Calculations with WC in SIESTA, one candidate at a time, look for a Debye temperature of 443.2 K within 20.0 K among 10 crystals of two elements.

Known volumes per atom of the candidates, taken from earlier calculations, are listed below.

| candidate | volume per atom (Å³) |
|---|---|
| CuAu3 (Cu3Au type) | 15.8 |
| SrSi2 (CdI2 type) | 23.1 |
| VH2 (fluorite) | 6.1 |
| VZn3 (Cu3Au type) | 13.2 |
| FeSi (P2_13) | 10.8 |
| LaCu2 (P6/mmm) | 19.9 |
| NbN (rock salt) | 10.6 |
| Ni3Pd (Cu3Au type) | 11.6 |
| HfO2 (P4_2/mnm) | 12.4 |
| GeSn (P-3m1) | 29.4 |

Previous results for crystals of two elements mostly pair a larger volume per atom with a lower Debye temperature, and candidates are chosen accordingly.

For GeSn, the first candidate, Debye temperature is 217.5 K.

Since the result falls short, the next pick has a smaller volume per atom: LaCu2 at 19.9 Å³, yielding 232.3 K.

Since the target is undershot, the next candidate is VZn3, whose volume per atom is smaller at 13.2 Å³, and it returns 451.4 K.

Close enough to 443.2 K, so this is the crystal sought.